BaNi2AsP (I4mm): finding the biaxial strain in the (001) plane that gives a chosen mean nearest-neighbour distance

For BaNi2AsP (I4mm) I wanted the biaxial strain in the (001) plane at which the mean nearest-neighbour distance reaches 2.476 Å, within 0.001 Å. I searched for it with PBEsol calculations in VASP. Runs can be done at -0.5, 0, +0.5 and +1 % and at no other setting.

I started at 0 %, which gave 2.472 Å.

The value so far is too low. Since stretching a crystal usually moves its atoms apart, I moved to +0.5 %, which gave 2.476 Å.

Since this lies within the tolerance, no further runs were needed. The search took two runs in total.